This section finds, by LDA calculations in VASP, the biaxial strain in the (001) plane at which the mean nearest-neighbour distance of NiBiO3 (Pnma) comes within 0.0006 Å of 2.0131 Å. Calculations are available only at 0, +1, +2 and +3 %.

The first run, at 0 %, gives 2.0015 Å.

It is known that stretching a crystal usually moves its atoms apart. As the value so far is too low, the search continued with +1 %. The result was 2.0073 Å.

By a linear estimate from the two latest runs, the target lies at about +2.0 %. The run is made at +2 %, the nearest possible setting, and gives 2.0116 Å.

A further step in the same direction, to +3 %, gives 2.0132 Å.

This satisfies the tolerance for the target value 2.0131 Å, and the search ends after four runs.

The table below gives every run in chronological order.

```
strain (%)  mean nearest-neighbour distance (Å)
0                                        2.0015
1                                        2.0073
2                                        2.0116
3                                        2.0132
```